One candidate at a time, calculations with SevenNet-0 in SevenNet 0.13.0 determine the elastic constant C11 until one of 8 crystals that contain oxygen gives 335.8 GPa within 10.0 GPa. Each candidate already has a calculated formation energy from earlier work, listed here:

```
candidate,structure,formation energy (eV/atom)
BaHf2SnO6,P4/mmm,-2.94
Sr3Hf2TaO9,P-3m1,-3.21
NaH6SO6F,R3,-1.16
InAg3O2,R-3m,-0.25
ScAlO3,R-3,-3.27
Rb2Al2SO3,R-3m,-2.24
ZnSiO3,R-3,-2.16
Y2ScClO4,P4/mmm,-3.16
```

Among crystals that contain oxygen, a higher formation energy mostly goes with a lower elastic constant C11, according to earlier results. The search uses this to choose candidates.

The first candidate is Sr3Hf2TaO9. Its elastic constant C11 is 250.5 GPa. Since the value lies below the target, the search picks ScAlO3, whose formation energy of -3.27 eV/atom is lower. It gives 329.9 GPa. This crystal meets the target of 335.8 GPa, so no further candidate follows.